Search for the share of Ag replaced by Na that gives AgBr (rock salt) a target mean nearest-neighbour distance

The share of Ag replaced by Na is to be found at which AgBr (rock salt) has a mean nearest-neighbour distance of 2.898 Å, within 0.004 Å. Calculations are done with r2SCAN+D3(BJ) in GPAW 26.7.0. Runs are restricted to the settings 0, 50, 75 and 100 %.

The first run is made at 100 %. Result: 2.947 Å. The result from the first run, made at one end of the settings, is too high. The search is thus confined to one side, and 75 % follows. The value obtained is 2.921 Å. A straight line through the two latest results meets the target at about 53 %. The setting 50 % is taken as nearest and gives 2.901 Å. With 2.901 Å at 50 %, the target of 2.898 Å is reached. Total: three runs.

The table below lists the runs described above, in the sequence in which they were performed.

```
share replaced (%)  mean nearest-neighbour distance (Å)
100                                               2.947
75                                                2.921
50                                                2.901
```